### Search of films with (11-20) faces for a set value of electron affinity

The aim is to find which of 16 films with (11-20) faces has an electron affinity of 3.663 eV, to within 0.060 eV. The electron affinity is calculated with PBE in GPAW, one candidate at a time.

Values of the band gap for all candidates, obtained in earlier calculations, are collected in the table below.

| candidate | crystal structure | film | band gap (eV) |
|---|---|---|---|
| Sn2TeSe(11-20) | R-3m | 8.8 Å | 0.685 |
| MgCdSeS(11-20) | R3m | 4.2 Å | 2.594 |
| B2PN(11-20) | P3m1 | 7.2 Å | 1.026 |
| ScAlN2(11-20) | R-3m | 4.6 Å | 0.237 |
| CaCd2As2(11-20) | P-3m1 | 6.7 Å | 0.196 |
| Al3AsP2(11-20) | P3m1 | 7.9 Å | 1.304 |
| Li2ICl(11-20) | R-3m | 10.0 Å | 3.599 |
| SnGeSiC(11-20) | P3m1 | 3.8 Å | 0.745 |
| AlBAs2(11-20) | R3m | 13.0 Å | 0.234 |
| InAs(11-20) | wurtzite | 6.6 Å | 1.067 |
| AgSbTe2(11-20) | R-3m | 4.4 Å | 0.762 |
| Al2GaSb3(11-20) | P3m1 | 8.8 Å | 0.768 |
| CdPbTeSe(11-20) | R3m | 6.5 Å | 1.620 |
| HgCdTe2(11-20) | P3m1 | 4.7 Å | 1.872 |
| AlInAs2(11-20) | R3m | 8.4 Å | 1.247 |
| AlN(11-20) | wurtzite | 11.0 Å | 2.948 |

Earlier results for films with (11-20) faces show that those with a larger band gap mostly have a smaller electron affinity. This trend, which holds for films with (11-20) faces, guides the choice of candidates. Beginning with SnGeSiC(11-20), the result is 3.990 eV. The value is too high. A crystal with a larger band gap is taken next, Al3AsP2(11-20) (1.304 eV), and gives 4.299 eV. With Al3AsP2(11-20) the result moves the wrong way, so the band gap is only a rough guide. The search continues from here. Since the result exceeds the target, MgCdSeS(11-20) is chosen next for its larger band gap of 2.594 eV. Its value is 3.648 eV. The search therefore ends here, after three runs, with this crystal as the answer.